**Locating a prescribed ionisation energy among films that contain gallium**

The task is to identify, among 12 films that contain gallium, one with an ionisation energy of 4.061 eV within 0.050 eV. Calculations with PBEsol in VASP are carried out for one candidate at a time. Earlier calculations provide the mean nearest-neighbour distance for every candidate, as set out in the following table.

| candidate | crystal structure | film | mean nearest-neighbour distance (Å) |
|---|---|---|---|
| Ga2SeS(110) | Pmn2_1 | 10.4 Å | 2.332 |
| Al2Ga3Sb4P(100) | Imm2 | 4.2 Å | 2.528 |
| Ga3In3As5P(100) | – | 12 Å, P at the surface | 2.453 |
| AlGaSbAs(11-20) | R3m | 12.6 Å | 2.506 |
| Al2GaN3(100) | Cmc2_1 | 14.1 Å | 1.869 |
| ScAl2GaO6(10-10) | P-3m1 | 5.4 Å | 1.854 |
| Ga3SbAs2(010) | Imm2 | 12.4 Å | 2.483 |
| AlGaInAs3(11-20) | P3m1 | 4.1 Å | 2.439 |
| Ga3In2P5(11-20) | R3m | 7.9 Å | 2.387 |
| AlGa2InP4(010) | Cm | 5.9 Å | 2.353 |
| GaBi(110) | zinc blende | 9.0 Å | 2.733 |
| AlGaPN(11-20) | P3m1 | 7.0 Å | 1.973 |

For films that contain gallium, a larger mean nearest-neighbour distance has mostly been accompanied by a lower ionisation energy in earlier results. This relation is used to direct the search.

The search started from AlGaPN(11-20), for which the calculated ionisation energy is 5.353 eV. Since the value exceeds the target, the next candidate was chosen with a larger mean nearest-neighbour distance. This is Al2Ga3Sb4P(100), at 2.528 Å, and the result was 4.845 eV. Because the result is too high, a candidate with a larger mean nearest-neighbour distance followed, namely GaBi(110) with 2.733 Å. The calculated value is 4.055 eV. This identifies the crystal sought, and no further candidates need to be examined.